### Tuning the lattice parameter b of H10C14SNO (P2_1/c) by pressure

For H10C14SNO (P2_1/c), the pressure is varied until the lattice parameter b comes to 11.1863 Å within 0.0100 Å. Method: rVV10, program: the unnamed code. The available settings are limited to 0, 1, 1.5 and 2 GPa.

At 0 GPa, 11.3641 Å is obtained. Because pressure usually shortens the lattice parameters, and the value obtained so far is too high, the search was moved to 1.5 GPa. This run gave 11.1347 Å.

The linear estimate is about 1.16 GPa. Nearest setting: 1 GPa. Result: 11.1882 Å. This meets the target of 11.1863 Å within the tolerance. No further runs were made.

The runs are summarised in the following table, in order of execution.

| pressure (GPa) | b (Å) |
|---|---|
| 0 | 11.3641 |
| 1.5 | 11.1347 |
| 1 | 11.1882 |